Screening crystals that contain aluminium for a wanted value of maximum zone-centre phonon frequency without LO shift

I want to find, among 10 crystals that contain aluminium, one with a maximum zone-centre phonon frequency without LO shift of 365.47 cm⁻¹ within 10.00 cm⁻¹. Each candidate is calculated separately with PET-MAD-S 1.6 in UPET 0.3.1. The table lists the mean atomic mass, which I already have for all candidates.

| candidate | mean atomic mass (u) |
|---|---|
| AlGaBP3 (P3m1) | 33.4 |
| TiTaAl6 (C2/m) | 48.8 |
| Al2PtRh (P4/mmm) | 88.0 |
| AlAsPN (Pmm2) | 36.7 |
| Al3Ir (Cu3Au type) | 68.3 |
| Ti2Al2CN (Imm2) | 29.3 |
| AlGaS3 (Cc) | 38.6 |
| AlGaAsN (Pc) | 46.4 |
| Al2In3Sb3As2 (R3m) | 91.4 |
| AlGa4As4N (R3m) | 62.0 |

In earlier results for crystals that contain aluminium, the maximum zone-centre phonon frequency without LO shift is mostly lower when the mean atomic mass is higher. This tells me which candidate to try. The first candidate is AlGaAsN. Its maximum zone-centre phonon frequency without LO shift is 782.98 cm⁻¹. The value is too high, so the next candidate is Al2In3Sb3As2, with a higher mean atomic mass of 91.4 u. It yields 359.24 cm⁻¹. With this I have found the crystal for the target of 365.47 cm⁻¹ after two runs.